At what share of Al replaced by In is the density of AlN (zinc blende) equal to 5.4 g/cm³, within 0.2 g/cm³? We settle this with PBEsol calculations in VASP. Calculations can be done at 0, 25, 50, 75 and 100 % and at no other settings.

A first run at 0 % comes out at 3.2 g/cm³.

We started at the edge of the range and landed too low. From here the search can only go one way, so we try 50 %. This gives 5.5 g/cm³.

That meets the target, so we stop after two runs.

Between the runs, interpolation suggests 5.4 g/cm³ is reached precisely at about 47.8 %.